The task is to find which of 11 crystals of space group R-3m has a band gap of 4.43 eV, within 0.20 eV. The band gap is calculated for one candidate at a time, with r2SCAN+D4 in VASP.

The mean nearest-neighbour distance of each candidate is known from earlier calculations. The table lists these values.

| candidate | mean nearest-neighbour distance (Å) |
|---|---|
| AgInTe2 | 2.984 |
| In2AsP | 2.765 |
| Bi2S3 | 2.775 |
| LiAlO2 | 1.950 |
| Zn2GaIn3O8 | 2.037 |
| Sb2Te2Se | 2.986 |
| As | 2.517 |
| AgBiO2 | 2.135 |
| Sb2S3 | 2.703 |
| Zn2Al3GaO8 | 1.920 |
| In2Te3 | 2.936 |

Within crystals of space group R-3m, the band gap is mostly smaller where the mean nearest-neighbour distance is larger. This rule from earlier results directs the search.

1. The first run is for Zn2GaIn3O8. It gives 2.07 eV.
2. The value is below the target. The next candidate should have a smaller mean nearest-neighbour distance. Zn2Al3GaO8 has 1.920 Å, and it gives 4.38 eV.

This value is close enough to the target. No further crystal is checked.